Search over biaxial strain in the (010) plane for a chosen density of states near the Fermi level of TiW (Cmmm)

At which biaxial strain in the (010) plane does the density of states near the Fermi level of TiW (Cmmm) reach 1.417 states/eV per atom, within 0.005 states/eV per atom? I answer this with WC calculations in FLEUR. I took the structures from an earlier relaxation with PBE. The available settings are -0.8, 0, +0.8 and +1.6 %. I cannot run the calculation at any other value.

My first run is at 0 % and gives 1.403 states/eV per atom. The value is below the target. With a single run I cannot tell which direction raises it, so I try +1.6 % next and get 1.459 states/eV per atom. The target is between what 0 % and +1.6 % gave, so I go to +0.8 % in between and get 1.430 states/eV per atom. Neither 0 % nor +0.8 % is close enough, although the target of 1.417 states/eV per atom lies between their results and no setting sits between them. The better of the two is +0.8 % at 1.430 states/eV per atom. Drawing a straight line between the two results, I estimate about +0.41 %.